The search looked for a density of 8.685 g/cm³, within 0.200 g/cm³, among 11 crystals of space group Pmm2. Each candidate was calculated in turn in MACE 0.3.16 at the MACE-MPA-0 level. The candidates are listed below with their known mean atomic mass.

```
candidate  mean atomic mass (u)
TaCo5CuRu                 80.03
Ga3InSb4                 101.38
VGe2Sn                    78.73
Mo2AsN                    70.21
FeCo2Ni                   58.10
LuSc6AlN8                 36.48
Ga6Bi5Sb                 132.08
Co11Ru                    62.44
Sr2TiSnO6                 43.78
GaAl3N4                   25.84
LaSc6AlN8                 34.23
```

In earlier results for crystals of space group Pmm2, those with a higher mean atomic mass tended to have a higher density. Candidates were chosen with this in mind.

The search began with Sr2TiSnO6, which gave 5.538 g/cm³.

A candidate with a higher mean atomic mass was needed because the result was too low. TaCo5CuRu, with 80.03 u, gave 10.889 g/cm³.

A straight line through the last two results put the target at a mean atomic mass of about 65.10 u. Of the remaining candidates, Co11Ru came nearest, at 62.44 u, and it gave 9.284 g/cm³.

A linear estimate from the last two results placed the target near a mean atomic mass of 55.88 u. The closest candidate left was FeCo2Ni, with 58.10 u, which gave 8.616 g/cm³.

The crystal therefore met the requirement, and the search stopped here.